### Setting the maximum zone-centre phonon frequency without LO shift of Na2MoO4 (spinel) through adjustment of the biaxial strain in the (001) plane

The aim is to find the biaxial strain in the (001) plane at which the maximum zone-centre phonon frequency without LO shift of Na2MoO4 (spinel) reaches 910 cm⁻¹, to within 1 cm⁻¹. This is answered with r2SCAN calculations in the unnamed code. The available runs are restricted to -1, 0, +1 and +2 %.

The first run, at +1 %, gives 906 cm⁻¹. Since the result falls short of the target and one run alone cannot indicate the direction, a second run at 0 % is made. This gives 910 cm⁻¹. The result is within tolerance, which concludes the search.